The aim is to set the pressure so that C (P6_3/mmc) reaches a mean nearest-neighbour distance of 1.4186 Å, to within 0.0004 Å. Calculations with rev-vdW-DF2 in Quantum ESPRESSO 7.5 are used for this. The available settings are 0, 2, 4 and 8 GPa. No others can be run.

To begin, we take 0 GPa. This yields 1.4232 Å. The current value is too high. It is known that pressure usually brings the atoms closer together. This points towards 2 GPa, which gives 1.4209 Å. A straight line through the last two runs reaches the target at about 4.0 GPa. The nearest setting available is 4 GPa. It gives 1.4187 Å. The result falls within the tolerance. No further runs are needed.